# ZrN (rock salt): finding the strain along [001] under uniaxial stress that gives the wanted volume per atom

The question here is which strain along [001] under uniaxial stress gives ZrN (rock salt) a volume per atom of 11.942 Å³, within 0.010 Å³. I calculated it with PBEsol in Quantum ESPRESSO. The only settings available for runs are 0, +1, +2 and +3 %.

Starting at 0 %, I get 11.787 Å³. The result so far is too low. Since stretching a crystal usually gives it more volume, I moved to +1 %, which gives 11.867 Å³.

A straight line through the last two runs reaches the target at about +1.9 %. The nearest setting available is +2 %, which gives 11.948 Å³. This lies within the tolerance, which ends the search after three runs.